## Searching crystals that contain gallium for a target maximum zone-centre phonon frequency without LO shift

Which of 11 crystals that contain gallium had a maximum zone-centre phonon frequency without LO shift of 565.01 cm⁻¹, within 20.00 cm⁻¹? To find out, we calculated the maximum zone-centre phonon frequency without LO shift of one candidate at a time, using MACE-MPA-0 in MACE.

For each candidate, the volume per atom was available from earlier calculations, and we gathered these values into the table below.

| candidate | volume per atom (Å³) |
|---|---|
| SmGa2FeNi (I-4m2) | 17.35 |
| YAlGaN3 (Imm2) | 11.24 |
| DyGaO3 (R3c) | 11.69 |
| Al2Ga3Bi2As3 (R3m) | 27.60 |
| Y2GaAsN4 (Pm) | 15.96 |
| Al3GaSbAs3 (Pmm2) | 24.91 |
| ScGa3In4N8 (Pm) | 14.23 |
| K2GaInS4 (I-4) | 28.41 |
| ScAlGa2O6 (P4/mmm) | 12.08 |
| AlGa3S6 (R3) | 18.54 |
| YSc3Ga3In2As9 (P31m) | 21.37 |

Among crystals that contain gallium, a larger volume per atom had mostly gone together with a lower maximum zone-centre phonon frequency without LO shift in earlier results. This pattern helped us decide which candidate to try. The first candidate was DyGaO3, and its maximum zone-centre phonon frequency without LO shift came out as 642.83 cm⁻¹. The last value was too high, so we looked for a larger volume per atom. With 15.96 Å³, Y2GaAsN4 fit, and it gave 559.33 cm⁻¹. That was close enough, and we had found the crystal we were after.